**Finding the share of Sn replaced by Al that gives SrLiSn (P6_3/mmc) a target density**

Goal: the share of Sn replaced by Al at which SrLiSn (P6_3/mmc) has a density of 2.430 g/cm³, within 0.090 g/cm³. Calculations with SevenNet-l3i5 in SevenNet. Runs are possible only at 0, 25, 50, 75 and 100 %.

At 50 % the result is 3.270 g/cm³. Too high. A second run at 100 % shows which way to go. It gives 2.373 g/cm³. The target of 2.430 g/cm³ is met within tolerance, so the search stops here.